Among 12 crystals that contain tantalum, a crystal with a Young's modulus of 477.59 GPa, within 10.00 GPa, was sought by calculating the Young's modulus of one candidate after another with PET-OMat-S in UPET.

Earlier calculations give the formation energy for each candidate, as shown below.

```
candidate,structure,formation energy (eV/atom)
Ta2Nb3,R-3m,0.00
Ta4Co7Ag,C2/m,-0.05
HfTa3C4,Pmmm,-0.75
TaCoCuIr,Pmmm,-0.28
TaP,I4_1md,-0.92
TaAl10Co,R-3,-0.13
Ti2Ta2Al5Ni,P4mm,-0.39
Ti2TaRu3,P4/mmm,-0.61
Ta3NbW2C6,P-62m,-0.22
Ti3Ta3SiGe2,P-62m,-0.55
TaW2CN2,Amm2,-0.45
TaNbB2,Cc,-0.79
```

For crystals that contain tantalum, earlier calculations indicate that the Young's modulus is mostly lower where the formation energy is higher. The search made use of this. The initial candidate, Ta3NbW2C6, has a calculated Young's modulus of 426.99 GPa. This is too low, so a crystal with a lower formation energy is taken next: TaCoCuIr, with a formation energy of −0.28 eV/atom. It gives 282.12 GPa. For TaCoCuIr, the value went in the opposite direction to that expected, so the formation energy alone does not determine the outcome. As the value is below the target, HfTa3C4 is chosen next for its lower formation energy of −0.75 eV/atom, and it gives 458.30 GPa. Drawing a straight line through the last two points suggests a formation energy of roughly −0.80 eV/atom, and TaNbB2, at −0.79 eV/atom, is the closest candidate left. Its value is 481.26 GPa. Its result meets the target of 477.59 GPa within the tolerance, which identifies it as the crystal sought.